Question: which of 9 single layers that contain tellurium has an electron affinity of 4.1 eV, within 0.1 eV? Electron affinity was calculated one candidate at a time with PBEsol in Quantum ESPRESSO. The input structures are PBE-relaxed.

Known band gaps from earlier calculations, per candidate:

| candidate | band gap (eV) |
|---|---|
| In2TeS | 1.29 |
| Hf6TeSe10S | 0.49 |
| InTe | 1.34 |
| ZrHfTe2Se2 | 0.00 |
| GeTe | 0.82 |
| Hf3TeSe5 | 0.21 |
| InCuTe2 | 0.60 |
| MoTe2 | 1.08 |
| WMoTe2S2 | 1.27 |

In single layers that contain tellurium, the band gap and electron affinity have mostly moved in opposite directions in earlier results: a larger band gap, a smaller electron affinity. That is used to pick the next candidate. I started with Hf6TeSe10S. Result: 5.0 eV. The result is too high. WMoTe2S2, whose band gap is 1.27 eV and so larger, gives 3.7 eV. From a straight-line estimate the target should lie at a band gap of about 1.03 eV. Next is MoTe2 (1.08 eV), giving 3.8 eV. Linear estimate from the last two points: band gap about 0.51 eV. Nearest candidate left: InCuTe2 at 0.60 eV. Result: 4.1 eV. This crystal meets the target within the tolerance. Total: four runs.